The aim is to find the biaxial strain in the (010) plane at which the density of ZnAl4Ag2Pd (Amm2) comes to 6.481 g/cm³, within 0.005 g/cm³. Calculations with WC in SIESTA are used for this. Runs may be made at -1.6, -0.8, 0, +0.8 and +1.6 %. No other settings are possible.

The search begins at 0 %, with a result of 6.561 g/cm³.

The value obtained is too high. Physically, stretching a crystal usually lowers its density. The search accordingly proceeds to +0.8 %, with a result of 6.523 g/cm³.

From a straight line through the last two points, about +1.68 % is expected to meet the target. The nearest setting is +1.6 %, and it gives 6.478 g/cm³.

The result lies within the tolerance of the target value, so the search is complete after three runs.